### How to tune the mean nearest-neighbour distance of LaSO (Cmce) through the thickness of a film with (110) faces

We look for the thickness of a film with (110) faces at which LaSO (Cmce) has a mean nearest-neighbour distance of 2.1568 Å. A result within 0.0040 Å of this counts as a match. All runs use r2SCAN in the unnamed code. It helps to know from the start that runs are possible only at 5.4, 8, 10.7 and 13.4 Å and at no setting in between.

We begin at 13.4 Å. This first run gives 2.2341 Å. A value that is too high at an extreme setting narrows the search a good deal: only the settings on one side are left. Following this, we move on to 10.7 Å. The calculation gives 2.2203 Å.

That step helped, but the target is still ahead. We continue in the same direction to 5.4 Å, which gives 2.1550 Å. That result lies within the tolerance, and we can stop here. The search took three runs.